Target mean nearest-neighbour distance among crystals that contain arsenic

Among 16 crystals that contain arsenic, one with a mean nearest-neighbour distance of 2.834 Å ± 0.030 Å is to be found. r2SCAN calculations in GPAW 26.7.0 are made for one candidate at a time. Already available for all candidates is the mean atomic mass, as listed below.

| candidate | structure | mean atomic mass (u) |
|---|---|---|
| In5As3P2 | Imm2 | 86 |
| Nb5As6 | P6_3/mcm | 83 |
| Al3InAsP3 | Pmm2 | 45 |
| Al4Sb3As | I-42m | 69 |
| SrCa2AsBr3 | P4/mmm | 69 |
| BAsO4 | I-4 | 25 |
| AlGaAsN | P3m1 | 46 |
| AsTe | zinc blende | 101 |
| Sc2AsP | P4/mmm | 49 |
| OsPbAsP | P3m1 | 126 |
| BeCdSnPbAs4 | I-4 | 93 |
| Al6As3PN2 | P31m | 37 |
| MgGeAs2 | R-3m | 62 |
| Zn3AsP | Cmme | 60 |
| AlGa2InAsP3 | Pm | 56 |
| BaPd2As2 | I4/mmm | 100 |

Earlier results for crystals that contain arsenic show that those with a higher mean atomic mass mostly have a larger mean nearest-neighbour distance. This was used to guide the choice of candidates.

For Zn3AsP, the first candidate, a mean nearest-neighbour distance of 2.459 Å is calculated.

The value lies below the target, and a candidate with a higher mean atomic mass is taken: In5As3P2 (86 u), which gives 2.588 Å.

With the result below the target, AsTe is calculated next, as its mean atomic mass of 101 u is higher. This yields 2.847 Å.

The search is complete at this point. The crystal sought is this one, found after three runs.